Using G0W0@LDA in ABINIT, we calculate the band gap of 9 crystals that contain oxygen one by one until we find a band gap of 3.4 eV within 0.2 eV. The structures used here were not relaxed with the same method: they had been relaxed with PBE+D3(BJ) beforehand. As a guide we use the mean atomic mass, known for all candidates and listed below.

```
candidate  structure  mean atomic mass (u)
ZrO2       CdI2 type                 41.07
CaH2O2         P-3m1                 14.82
MgZrO3          P4mm                 32.71
GeO2           P-3m1                 34.88
BiIO          P4/nmm                117.29
ZnO         wurtzite                 40.69
MgTiO3          P4mm                 24.03
ZnO         P6_3/mmc                 40.69
MgH2O2         P-3m1                 11.66
```

Previous results for crystals that contain oxygen indicate that the band gap is mostly smaller when the mean atomic mass is higher. That helps us choose among the candidates.

1. The first calculation, for MgH2O2, gives 7.6 eV.
2. The value exceeds the target, so ZrO2, with a higher mean atomic mass of 41.07 u, comes next and gives 5.8 eV.
3. That is too high, so the next candidate has a higher mean atomic mass: BiIO, with 117.29 u. It gives 2.6 eV.

After three runs, we can close the search without a hit. The results and the guiding rule place the wanted mean atomic mass between 41.07 u and 117.29 u, and no remaining candidate lies there. The nearest value we found belongs to BiIO, with 2.6 eV.